Tuning the in-plane stress of BN (P6_3/mmc) by biaxial strain in the (0001) plane

This memo reports a search for the biaxial strain in the (0001) plane at which BN (P6_3/mmc) has an in-plane stress of 29.1 GPa, to within 3.0 GPa. All runs use LDA in Quantum ESPRESSO 7.5. Only the following settings can be checked: -3, -1.5, +1.5 and +3 %.

A first calculation at +1.5 % returns 15.8 GPa. Current result: too low. It is known that more stretching needs more tensile stress. That points to +3 %, which gives 29.4 GPa. That is within tolerance of the target, so the search stops here. An exact value of 29.1 GPa would correspond to roughly +2.97 %, interpolated between runs.